This brief records a search among 10 crystals that contain manganese for a density of 6.0 g/cm³ (tolerance 0.1 g/cm³). Each candidate is calculated in turn with SevenNet at the SevenNet-0 level.

For all candidates, the mean atomic mass is available in advance, as follows.

| candidate | structure | mean atomic mass (u) |
|---|---|---|
| BaMn2P2 | I4/mmm | 61.8 |
| MnIn2O4 | spinel | 49.8 |
| Zr3HfMn8 | P3m1 | 74.3 |
| MnRuSn4 | I422 | 105.1 |
| LaMnAs | P4/nmm | 89.6 |
| Sr2ZrMnO6 | P4/mmm | 41.7 |
| NbMn2Al | Heusler | 57.4 |
| Mn2Ga5 | P4/mbm | 65.5 |
| CaMnSe2 | I4_1/amd | 63.2 |
| Mn3Ni2Pt3 | P4mm | 108.4 |

The selection is guided by a trend seen in earlier results for crystals that contain manganese: those with a higher mean atomic mass tend to have a higher density.

The search starts with Mn2Ga5, and the result is 7.3 g/cm³.

The result is too high, so a crystal with a lower mean atomic mass is taken next: NbMn2Al, with a mean atomic mass of 57.4 u. It gives 7.1 g/cm³.

The value lies above the target. Moving to a lower mean atomic mass, the next choice is MnIn2O4 (mean atomic mass: 49.8 u), with the result 6.0 g/cm³.

This is the crystal that was sought, and the search ends here.